Screening crystals of space group C2/m that contain oxygen by bulk modulus

We search 12 crystals of space group C2/m that contain oxygen for one with a bulk modulus of 151.3 GPa, within 7.0 GPa, and calculate the bulk modulus with SevenNet-l3i5 in SevenNet for one candidate at a time.

The candidates and their volumes per atom, known from earlier calculations, appear in the table.

| candidate | volume per atom (Å³) |
|---|---|
| Y4PClO4 | 17.544 |
| Si6GeSnO16 | 8.724 |
| Na2AlGaO4 | 10.231 |
| Zr3Hf2O10 | 11.190 |
| Ta8Ag2O21 | 11.669 |
| Y4AsClO4 | 18.222 |
| Bi8TeSe3O8 | 19.497 |
| Mg4Zn2CdO7 | 10.463 |
| Y3GaCu4O8 | 14.576 |
| Mg6ZnO7 | 9.720 |
| Y4SbClO4 | 19.107 |
| Mg2TiGeO6 | 9.739 |

The search relies on earlier results for crystals of space group C2/m that contain oxygen, in which a larger volume per atom mostly comes with a lower bulk modulus. Our first calculation, for Y4SbClO4, yields a bulk modulus of 70.8 GPa. We are below the target and move to a smaller volume per atom: Y3GaCu4O8, at 14.576 Å³, yields 114.5 GPa. A linear estimate from the last two results suggests a volume per atom of roughly 10.760 Å³. The closest remaining candidate is Mg4Zn2CdO7, with 10.463 Å³, whose calculation yielded 154.2 GPa. With this result the crystal matches 151.3 GPa, and the search stops after three runs.